# Finding the biaxial strain in the (001) plane at which HgO (Pnma) reaches a given volume per atom

We seek the biaxial strain in the (001) plane at which HgO (Pnma) has a volume per atom of 16.800 Å³, to within 0.030 Å³. The volume per atom is calculated with rVV10 using the unnamed plane-wave code. Consider only -2, -1, 0, +1 and +2 %, since runs at any other setting are not possible here.

Start with +1 %. The result is 17.223 Å³. With the value too high, the next setting is chosen on the side indicated by the fact that stretching a crystal usually gives it more volume. This is −1 %, and the result is 16.923 Å³.

Drawing a straight line through the last two results puts the target near −1.8 %. The closest setting available is −2 %. It gives 16.787 Å³. The value is accepted. In total, three runs were made.